## The substitution energy of point defects in crystals that contain silicon and the closest match to a target

A substitution energy of 1.79 eV, within 0.10 eV, is the target for a search among 10 point defects in crystals that contain silicon. The calculations use PBEsol in CP2K 2026.2, one candidate after another.

From earlier calculations, the candidates have the following values of change in volume per atom:

| candidate | crystal structure | defect | change in volume (%) |
|---|---|---|---|
| CaLi2SiO4 | I-42m | Ge-doped, cell of 32 atoms | 1.658 |
| Si5GeC4 | Cm | B-doped, cell of 30 atoms | -2.352 |
| Si7Ge | P-42m | As-doped, −2.25% biaxial strain in the (001) plane, cell of 32 atoms | 0.105 |
| Ba2SiO4 | Pnma | Sn-doped, cell of 28 atoms | 5.314 |
| Si | diamond | Mo-doped, cell of 54 atoms | 0.448 |
| Si2GeSn | Pmm2 | In-doped, cell of 24 atoms | 1.865 |
| CoSi2 | R-3m | Au-doped, −1% biaxial strain in the (111) plane, cell of 24 atoms | 2.456 |
| Si4GeC3 | P-4m2 | P-doped, cell of 32 atoms | 3.594 |
| Co3NiSi8 | Pmmm | Cu-doped, cell of 24 atoms | 1.324 |
| Ti5Si3 | P6_3/mcm | Ge-doped, cell of 32 atoms | 0.447 |

The search is guided by a trend seen in earlier results for point defects in crystals that contain silicon: where the change in volume per atom is larger, the substitution energy is mostly higher as well.

The first candidate is Ge-doped CaLi2SiO4, with a substitution energy of 3.74 eV.

The value is too high. With a smaller change in volume per atom of 0.105 %, As-doped Si7Ge is next and gives 0.22 eV.

A straight line through the last two results puts the target at a change in volume per atom of about 0.798 %. Of the crystals left, Mo-doped Si comes nearest (0.448 %) and gives 3.30 eV.

The result is too high. A crystal with a smaller change in volume per atom follows, Ge-doped Ti5Si3 at 0.447 %, and gives 0.29 eV.

The search ends without a match. From the results so far and the rule that guided the search, the wanted crystal should have a change in volume per atom between 0.447 % and 0.448 %, yet no untried candidate falls in that range. The closest result was 0.29 eV, for Ge-doped Ti5Si3.